For AlTl3 (P-6m2), I searched for the pressure that gives a lattice parameter a of 3.38 Å, within 0.01 Å. The runs used PBE in Quantum ESPRESSO 7.5. I can only run it at 0, 0.5, 1 and 2 GPa.

Starting at 0 GPa, I got 3.45 Å. The current value is too high. The relevant fact here is that pressure usually shortens the lattice parameters. Following it, the next setting is 1 GPa. That run gives 3.41 Å. A straight line through the last two runs reaches the target at about 1.75 GPa. The nearest available setting is 2 GPa, which gives 3.38 Å. That is close enough to the target of 3.38 Å, and I stopped there.